At what biaxial strain in the (001) plane does ZrHfPb2O6 (P4mm) reach a minimum direct gap of 2.582 eV, to within 0.008 eV? I run PBE calculations in VASP to answer that. I can run the calculations at -0.5, 0, +0.5 and +1 % and at no other settings.

At -0.5 %, the first run comes out at 2.728 eV. The first run was made at an extreme of the available settings, and the value obtained was too high. Only the settings on one side therefore remain, and +0.5 % is taken next. It gives 2.625 eV. Going by a straight line through the last two points, the target lies at about +0.92 %. So I take +1 %, the nearest setting, which gives 2.578 eV. That result is close enough to 2.582 eV, and the search ends after three runs.